Search over strain along [1-100] under uniaxial stress for a chosen density in V2WMoS8 (P-6m2)

The density of V2WMoS8 (P-6m2) is to be brought to 5.189 g/cm³ (tolerance 0.007 g/cm³) by varying the strain along [1-100] under uniaxial stress. Each run uses PBE+D3(BJ) in the unnamed plane-wave code. Only the following settings are open for runs: -2, -1, 0, +1 and +2 %.

Run 1, at 0 %, gives 5.223 g/cm³. So far the value is too high. The next run uses +1 %, chosen because stretching a crystal usually lowers its density. It gives 5.190 g/cm³. The target was 5.189 g/cm³, and this result is within tolerance. Done.